**Selecting from crystals of space group P4/mmm by formation energy**

Among 14 crystals of space group P4/mmm, we look for one whose formation energy equals −1.58 eV/atom to within 0.10 eV/atom. The formation energy is calculated with LDA in SIESTA, one candidate after another. The table below gives the mean nearest-neighbour distance of every candidate, taken from earlier calculations.

| candidate | mean nearest-neighbour distance (Å) |
|---|---|
| ScAlN2 | 2.131 |
| InBi2BrO4 | 2.387 |
| TaW2Mo | 2.734 |
| In2AsP | 2.773 |
| ZrInN2 | 2.291 |
| InTlAs2 | 2.866 |
| NiSi | 2.433 |
| Sr2NbSnO6 | 2.171 |
| IrW | 2.736 |
| ScBN2 | 2.071 |
| NiW | 2.608 |
| Al2NiRu | 2.509 |
| Ba2HfGeO6 | 2.126 |
| Ca2NbSnO6 | 2.153 |

Since earlier results for crystals of space group P4/mmm mostly pair a larger mean nearest-neighbour distance with a higher formation energy, we can use the mean nearest-neighbour distance to steer the search among these candidates. The search opens with InTlAs2, whose calculated formation energy is 0.10 eV/atom. Since the result is too high, Al2NiRu comes next. Its mean nearest-neighbour distance of 2.509 Å is smaller. The calculation gives −0.73 eV/atom. A straight line through the last two results puts the target at a mean nearest-neighbour distance of about 2.143 Å. Of the crystals left, Ca2NbSnO6 comes nearest, with 2.153 Å, and it gives −2.86 eV/atom. The straight line through the two most recent results reaches the target at a mean nearest-neighbour distance of about 2.367 Å. Choosing the nearest remaining crystal, InBi2BrO4 with 2.387 Å, we find −1.62 eV/atom. That falls within the tolerance, so the search ends here with this crystal after four runs.